Among 13 crystals of four elements, the aim was to find one with a volume per atom of 14.52 Å³ within 0.80 Å³. The volume per atom was calculated for one candidate at a time with PBEsol in VASP 6.6.1.

The mean atomic mass was already known for every candidate and is listed below.

| candidate | structure | mean atomic mass (u) |
|---|---|---|
| NaIn2AgSe4 | Pc | 85 |
| SrSc2SnO6 | R32 | 39 |
| Zn5TeSe2S2 | I4mm | 68 |
| TiNb3CN3 | R3m | 48 |
| K2LaAgCl6 | Fm-3m | 54 |
| Mg5HgSe5S | Cm | 62 |
| VAl6GaO12 | R3 | 24 |
| Sr2YNbO6 | P4/mmm | 45 |
| ZrTaNbN3 | Amm2 | 68 |
| ScAlIn2O6 | P-6m2 | 40 |
| Ti2SiGeO8 | Immm | 27 |
| Ca3Ta4SnO14 | R-3m | 54 |
| Ag6SbPS6 | R3 | 71 |

Candidates were selected using the trend found earlier for crystals of four elements: a higher mean atomic mass mostly came with a larger volume per atom. The search began with VAl6GaO12, which gave 8.90 Å³. The next candidate, SrSc2SnO6, was chosen for its higher mean atomic mass of 39 u, because the previous value was too low. It gave 12.79 Å³. A linear estimate from the two most recent results put the target near a mean atomic mass of 46 u. The closest remaining candidate was Sr2YNbO6, with 45 u, which yielded 14.45 Å³. This value agreed with the target of 14.52 Å³ within the tolerance, and the crystal was taken as the one sought.